# Screening crystals of space group P-4m2 for a target estimated Vickers hardness

Among 10 crystals of space group P-4m2, a crystal with an estimated Vickers hardness of 26.5 GPa, within 0.8 GPa, is sought. The candidates are calculated individually with PBEsol in Quantum ESPRESSO.

The bulk modulus of each candidate is known from earlier calculations and is listed below.

```
candidate    bulk modulus (GPa)
AlInAs2                    63.6
GaAlP2                     86.3
GaBP2                     117.1
GaAl3N4                   198.1
Al3GaSb2As2                62.1
InBP2                     100.9
AlBP2                     115.8
GaBN2                     264.4
GeSiC2                    204.2
InAlN2                    166.8
```

Earlier results for crystals of space group P-4m2 show that those with a higher bulk modulus mostly also have a higher estimated Vickers hardness. This relation guides the choice of the next candidate.

1. For the first candidate, InBP2, the estimated Vickers hardness comes out as 8.4 GPa.
2. The value lies below the target. Moving to a higher bulk modulus, the next choice is GaBN2 (bulk modulus: 264.4 GPa), with the result 26.9 GPa.

This is the crystal that was sought, and the search ends here.